Of 11 films that contain antimony, which reaches an ionisation energy of 4.872 eV (tolerance 0.100 eV)? Each candidate is calculated in turn with PBE in GPAW. The structures used here were first relaxed with r2SCAN. Candidates and their band gap from prior calculations:

| candidate | crystal structure | film | band gap (eV) |
|---|---|---|---|
| Al2SbP(110) | – | 9 Å, P at the surface | 0.773 |
| CsSbF6(11-20) | R-3 | 11.3 Å | 5.496 |
| KCdSb(100) | P4/nmm | 19.2 Å | 0.297 |
| In3SbP2(010) | Imm2 | 12.9 Å | 0.473 |
| PbSbAsO6(11-20) | P312 | 5.2 Å | 2.927 |
| Ga3Sb2P(010) | Imm2 | 12.5 Å | 0.337 |
| MgSb2O6(100) | P4_2/mnm | 4.7 Å | 1.916 |
| Al2SbAs(110) | – | 9 Å, As at the surface | 0.922 |
| AlInSbP(11-20) | R3m | 6.4 Å | 0.464 |
| CdSb(010) | Pbca | 8.3 Å | 0.678 |
| GaAlSb2(010) | Pmc2_1 | 15.0 Å | 0.702 |

Earlier results for films that contain antimony show that a larger band gap mostly goes with a higher ionisation energy. This guides the choice of the next candidate.

First candidate: AlInSbP(11-20), with an ionisation energy of 5.097 eV. A smaller band gap should lower the result. Candidate KCdSb(100) (0.297 eV) gives 3.206 eV. A larger band gap should raise the result. Candidate Ga3Sb2P(010) (0.337 eV) gives 4.374 eV. End of search, three runs in total. By the results and the rule used to choose candidates, the band gap sought lies between 0.337 eV and 0.464 eV. No untried candidate has a band gap in this window. Closest: AlInSbP(11-20), with 5.097 eV.